Which of the crystals of space group Imm2 came closest to the wanted transverse speed of sound

In this example we had 12 crystals of space group Imm2 and wanted to find one with a transverse speed of sound of 3.21 km/s, within 0.10 km/s. We calculated the transverse speed of sound with PET-OMat-S in UPET 0.3.1, one candidate at a time.

The table below lists the mean atomic mass of each candidate, which was already known before the search.

| candidate | mean atomic mass (u) |
|---|---|
| VNiAg | 73 |
| Fe2CoNi | 57 |
| Ga3Sb2P | 81 |
| LaYRh2As2 | 97 |
| Al2GaSbP2 | 51 |
| HfTaNbC3 | 81 |
| AlIn2As2N | 70 |
| Si2Ge3SnN8 | 36 |
| Sc2AlN3 | 26 |
| SrEuSi2Ge2 | 74 |
| Si5Sn | 43 |
| ScGaInN3 | 45 |

Our choice was guided by earlier results for crystals of space group Imm2. In those, a higher mean atomic mass had mostly come with a lower transverse speed of sound. As the first candidate we took Si5Sn. The result was 3.92 km/s. The result was above the target. We therefore picked Fe2CoNi, with a higher mean atomic mass of 57 u, and got 2.26 km/s. The last two results defined a straight line, which met the target at a mean atomic mass of about 49 u. We chose Al2GaSbP2 (51 u) as the closest match and obtained 3.21 km/s. This crystal met the target of 3.21 km/s within the tolerance, so we stopped.